Among 9 crystals of space group P-3m1, one with a density of states at the Fermi level of 0.613 states/eV per atom within 0.010 states/eV per atom is sought. r2SCAN calculations in the unnamed plane-wave code, one candidate at a time. Earlier calculations give the volume per atom of each candidate:

```
candidate  volume per atom (Å³)
Zr4In2BO                  18.67
Ti4In2NO                  14.27
Ti4In2BO                  15.35
Ti4In2CO                  14.65
ZnNiSn2                   19.00
YAl2Si2                   20.02
V4In2BO                   13.88
Hf4In2BO                  17.93
Ti4In2SiO                 16.55
```

In earlier results for crystals of space group P-3m1, volumes per atom and densities of states at the Fermi level mostly move in opposite directions: a larger volume per atom usually means a lower density of states at the Fermi level. This guides the choice.

V4In2BO first. Its density of states at the Fermi level comes out as 0.676 states/eV per atom. The result is too high, which points to a larger volume per atom. The next candidate is therefore Ti4In2CO, with a volume per atom of 14.65 Å³, and it gives 0.539 states/eV per atom. The last two results, joined linearly, point to a volume per atom of about 14.23 Å³. Of those left, Ti4In2NO is closest (14.27 Å³). Result 0.620 states/eV per atom. This crystal is the one looked for, and the search ends here.